The question addressed is which of 11 crystals of the CsCl type has a Drude plasma energy of 4.8 eV, within 0.2 eV. The Drude plasma energy is calculated one candidate at a time with WC in FLEUR. Prior to these calculations, all structures were relaxed with PBEsol. The Fermi velocity of each candidate, as known from earlier calculations, is listed in the following table.

| candidate | mean Fermi velocity (×10⁵ m/s) |
|---|---|
| CuPd | 3.7 |
| GaRu | 4.8 |
| BaCd | 6.3 |
| CdAg | 14.6 |
| YAu | 6.0 |
| YCu | 5.8 |
| LuAu | 7.2 |
| MgAg | 12.9 |
| LaMg | 3.7 |
| ZnAu | 15.2 |
| LaHg | 3.5 |

Among crystals of the CsCl type, a higher Fermi velocity has mostly been found together with a higher Drude plasma energy in earlier results. The choice of the next candidate is guided by this.

A first calculation was made for MgAg, giving 8.5 eV. Since the result was too high, GaRu was chosen next for its lower Fermi velocity of 4.8 ×10⁵ m/s. A value of 7.5 eV was obtained. That is too high, so the next candidate should have a lower Fermi velocity: LaHg, with a Fermi velocity of 3.5 ×10⁵ m/s. It gives 4.9 eV. With this result, the crystal sought is identified, and the search is stopped.